Which of the crystals that contain antimony has the wanted maximum zone-centre phonon frequency without LO shift

Question: which of 12 crystals that contain antimony has a maximum zone-centre phonon frequency without LO shift of 296 cm⁻¹, within 10 cm⁻¹? We calculate the maximum zone-centre phonon frequency without LO shift with PET-OMAD-S in UPET 0.3.1, one candidate at a time. The table lists the volume per atom of every candidate, taken from earlier calculations.

\begin{tabular}{lrr}
\hline
candidate & structure & volume per atom (Å³) \\
\hline
AlIn2Sb2N & Imm2 & 24.6 \\
CdSiSbP & R3m & 25.0 \\
In3B3Sb5As & P3m1 & 22.7 \\
BSb & zinc blende & 17.8 \\
In2B2SbAs2P & C2 & 20.1 \\
AlCdSbS4 & I-4 & 24.6 \\
Si5GeSb8 & Pm & 31.3 \\
Al2In2SbAs3 & R3m & 27.1 \\
AlIn2Sb2P & I-4m2 & 29.5 \\
Al2GaIn3Sb6 & P3m1 & 31.7 \\
GeSb2Te2S2 & Imm2 & 27.3 \\
K3Sb2Cl9 & P321 & 32.2 \\
\hline
\end{tabular}

The choice is guided by earlier results for crystals that contain antimony, in which a larger volume per atom mostly meant a lower maximum zone-centre phonon frequency without LO shift.

The first crystal calculated is AlIn2Sb2N. Result: 776 cm⁻¹.

Since that is too high, we pick a crystal with a larger volume per atom, namely K3Sb2Cl9 at 32.2 Å³. It gives 291 cm⁻¹.

That settles it. This crystal is the one looked for.